A density target and a screen of crystals that contain niobium

Which of these 12 crystals that contain niobium has a density of 7.65 g/cm³, give or take 0.30 g/cm³? One candidate at a time, r2SCAN calculations in VASP 6.6.1 answer that.

Already known for every crystal is the mean atomic mass, given in the table below.

| candidate | structure | mean atomic mass (u) |
|---|---|---|
| NbAlPb2O6 | Pmm2 | 63.0 |
| Ta3NbN4 | C2/c | 86.5 |
| Ta2NbN3 | Imm2 | 82.8 |
| Rb2TaNbO6 | P4/mmm | 54.1 |
| CsKNb2O6 | P4/mmm | 45.4 |
| TaNb3N4 | R-3m | 64.5 |
| ZrNb4N5 | C2/m | 53.3 |
| TaNbW2S2O6 | Cm | 66.8 |
| NbMo7 | C2/m | 95.6 |
| TaNbN2 | Pmma | 75.5 |
| NbW | Cmm2 | 138.4 |
| ZrNb2N3 | C2/m | 53.2 |

Among crystals that contain niobium, a higher mean atomic mass mostly goes with a higher density, at least in earlier results. That is a useful guide here.

For ZrNb4N5, the first candidate, the calculation gives 8.00 g/cm³. That is too high, so a crystal with a lower mean atomic mass comes next: ZrNb2N3, whose mean atomic mass is 53.2 u. It gives 7.83 g/cm³. This crystal matches 7.65 g/cm³ within tolerance, which ends the search.